# Search for the strain along [0001] under uniaxial stress that gives GaInAsP (P3m1) a target maximum zone-centre phonon frequency without LO shift

The question is at which strain along [0001] under uniaxial stress the maximum zone-centre phonon frequency without LO shift of GaInAsP (P3m1) reaches 333.7 cm⁻¹, within 0.8 cm⁻¹. Calculations with PBE in VASP 6.6.1 answer it. Runs are possible only at the following settings: -3, -2, -1 and 0 %.

Run 1: 0 %. Result: 322.8 cm⁻¹. The first run used a setting at one end of the range. Its result was too low. Only settings on one side now remain. The next run uses -1 %. It gives 328.5 cm⁻¹. A straight line through the last two runs reaches the target at about -1.9 %. The nearest available setting is -2 %. It gives 333.8 cm⁻¹. This value is within the tolerance around the target of 333.7 cm⁻¹. The search is complete after three runs.